The question is at which share of Te replaced by Se the mean nearest-neighbour distance of Ag2As2Te3S3 (Cm) comes to 2.467 Å to within 0.004 Å. It is answered by calculations with PBE in GPAW. The protocol allows calculations at 0, 33.3, 66.7 and 100 % and at no intermediate or further settings.

The first run is made at 100 % and gives 2.395 Å. Since the result at the extreme setting was already too low, the search continues on the one remaining side with 66.7 %, which gives 2.427 Å. The last two runs, joined by a straight line, place the target at about 25 %. At 33.3 %, the nearest setting available, the result is 2.466 Å. With this result inside the tolerance, the search is concluded.